Reaching a set minimum direct gap in RbNaF2 (P4/mmm) by adjusting the thickness of a film with (110) faces

Which thickness of a film with (110) faces brings the minimum direct gap of RbNaF2 (P4/mmm) to 5.213 eV, give or take 0.008 eV? The answer comes from r2SCAN calculations in VASP 6.6.1. Results are available for 5.3, 7.9, 10.6 and 13.2 Å, and nowhere in between.

Starting at 13.2 Å gives a value of 5.347 eV.

With the first run at an extreme setting and a result above the target, there is no room to go further out. The search continues with 7.9 Å and obtains 5.217 eV.

That result is close enough to 5.213 eV, and the search stops after two runs.